**The elastic constant C11 of crystals that contain tantalum and the search for a set value**

The task: find, among 13 crystals that contain tantalum, one with an elastic constant C11 of 238.5 GPa, to within 10.0 GPa. Each candidate is calculated separately with PET-MAD-S 1.6 in UPET.

Each candidate's mean nearest-neighbour distance has been calculated before. The values are listed below.

```
candidate    structure  mean nearest-neighbour distance (Å)
Ta8C5             R-3m                                2.184
TaNb3C4          Pm-3m                                2.243
TiTaCN          P4/mmm                                2.180
TaNb2V3N6          P-6                                1.967
Ta2SiC            R-3m                                2.310
TiTaMo2        Heusler                                2.775
TiTa2Nb2Ru5     P4/mmm                                2.703
Ta2WN3           P-62m                                2.053
Ta4NbP5          P-6m2                                2.530
TaNbS2F4        P4/mmm                                2.106
Ta3NbC4         P4/mmm                                2.228
Hf2TaNbC4       P4/mmm                                2.265
Hf2TaC3          P-3m1                                2.272
```

In crystals that contain tantalum, mean nearest-neighbour distance and elastic constant C11 mostly move in opposite directions: a larger mean nearest-neighbour distance goes with a lower elastic constant C11. Earlier results show this, and we use it here. We calculate Ta3NbC4 first. It gives 417.0 GPa. Above the target. Next candidate: Ta4NbP5, with a larger mean nearest-neighbour distance of 2.530 Å. Result: 249.8 GPa. Since the result is too high, we choose a crystal with a larger mean nearest-neighbour distance. This is TiTa2Nb2Ru5, at 2.703 Å. Its result is 238.3 GPa. That matches the target. The search stops here.